We searched for the share of Se replaced by S that brought the density of Bi2TeSe2 (R-3m) to 7.404 g/cm³, within 0.030 g/cm³, using r2SCAN+D3(BJ) calculations in VASP. Runs were limited to 0, 33.3, 66.7, 83.3 and 100 %, and the answer was sought among these settings only.

At 83.3 %, the first calculation gave 7.105 g/cm³. This came out too low, but one run alone did not show the direction, so a second run followed at 66.7 %, giving 7.200 g/cm³. A linear estimate from the last two runs put the target at about 31 %, so we ran at 33.3 %, the closest setting available. It gave 7.383 g/cm³. With 7.383 g/cm³ at 33.3 %, the target of 7.404 g/cm³ was met, after three runs.